The question addressed was at which biaxial strain in the (001) plane the strain normal to the plane of Ta3VO10 (Amm2) attains 0.61 %, within 0.10 %. It was answered by r2SCAN calculations performed with the unnamed code. For this search, computations are limited to the settings -1.6, -0.8, +0.8 and +1.6 %.

Initially, -1.6 % was used, and 1.09 % was obtained. So far the result is too high. It is known that a crystal that is stretched in a plane usually gets thinner across it. Accordingly, -0.8 % is chosen as the next setting, and 0.54 % is obtained. The target of 0.61 % is thus met within the tolerance, and the search is ended after two runs. An exact value of 0.61 % would, by interpolation between the runs, correspond to about -0.902 %.